# Young's modulus among crystals of space group Pmm2 that contain sulfur

The question addressed here is which of 13 crystals of space group Pmm2 that contain sulfur has a Young's modulus of 76.77 GPa, within 2.00 GPa. The Young's modulus is calculated for one candidate at a time with PET-OMAD-S in UPET 0.3.1.

Earlier calculations provide the mean nearest-neighbour distance of each candidate, as listed in the following table.

| candidate | mean nearest-neighbour distance (Å) |
|---|---|
| ScAgTeS | 2.549 |
| HgPbTeS | 2.730 |
| Sr2VInS6 | 2.447 |
| Cd8Te6SeS | 2.699 |
| PdPtS2 | 2.305 |
| BeCdSeS | 2.272 |
| ScAuTeS | 2.539 |
| Mg2Hg2Te2SeS | 2.609 |
| CdHgTeS | 2.622 |
| LiScTeS | 2.496 |
| Cd2Hg2Te2SeS | 2.651 |
| Zn6Te2SeS3 | 2.411 |
| HgSnTeS | 2.709 |

The choice of candidates rests on earlier findings for crystals of space group Pmm2 that contain sulfur, according to which their mean nearest-neighbour distances and Young's moduli mostly vary in opposite directions.

The first calculation concerns Zn6Te2SeS3 and yields a Young's modulus of 71.72 GPa.

Since the value falls short of the target, the search turns to a crystal with a smaller mean nearest-neighbour distance, namely PdPtS2 (2.305 Å). The result is 61.03 GPa.

Against the expectation from the rule of thumb, PdPtS2 gives a value further from the target. The mean nearest-neighbour distance is therefore not the sole factor, and the search proceeds. As the result is too low, BeCdSeS is chosen next, its mean nearest-neighbour distance of 2.272 Å being smaller. It produces 76.01 GPa.

With this value the search is complete, as this crystal meets the requirement.